This search covers 9 crystals that contain silicon. The target band gap is 2.34 eV, within 0.10 eV. Candidates are calculated one after the other with G0W0@PBE in VASP 6.6.1. These calculations start from structures relaxed with another method, r2SCAN. For every candidate, the mean atomic mass is known in advance. It is listed below.

| candidate | structure | mean atomic mass (u) |
|---|---|---|
| SiO2 | P6_222 | 20.03 |
| SiC5 | P3m1 | 14.69 |
| SiGe3O8 | C2/m | 31.16 |
| Mg2SiGeP4 | I-4 | 34.15 |
| SiC | wurtzite | 20.05 |
| Si3SnC4 | P-43m | 31.38 |
| Si5SnC6 | C2 | 27.60 |
| Si3Ge | P3m1 | 39.22 |
| TiSi2C3 | P6_3mc | 23.34 |

Guide for the search: in earlier results for crystals that contain silicon, the band gap is mostly smaller where the mean atomic mass is higher.

First candidate: SiO2. Its band gap comes out at 8.71 eV. Above the target. Next candidate: Si3Ge, with a higher mean atomic mass of 39.22 u. Result: 0.85 eV. A linear estimate places the target near a mean atomic mass of 35.58 u. The next candidate is Mg2SiGeP4 (34.15 u), the closest of those remaining, with a result of 2.07 eV. A straight line through the last two results puts the target at a mean atomic mass of about 33.03 u. Closest among those left is Si3SnC4 (31.38 u), which gives 2.34 eV. The result is within the tolerance. This crystal is the answer. The search took four runs.